At which strain along [010] under uniaxial stress does Ge2N2O (Imm2) reach a band gap of 4.21 eV, to within 0.03 eV? This is settled by GLLB-SC calculations run in GPAW 26.7.0. No relaxation was part of these runs. The structures had already been relaxed with PBE. We can run at -3, -1.5, 0, +1.5 and +3 %, with nothing in between.

Run 1, at −3 %, comes out at 4.43 eV. With the starting run at the edge of the range and its value too high, all remaining candidates lie on one side. Result for −1.5 %: 4.32 eV. The target should fall at about 0.0 %, going by a straight line through the last two runs. 0 % is the nearest available choice and gives 4.19 eV. Close enough to 4.21 eV. Done after three runs.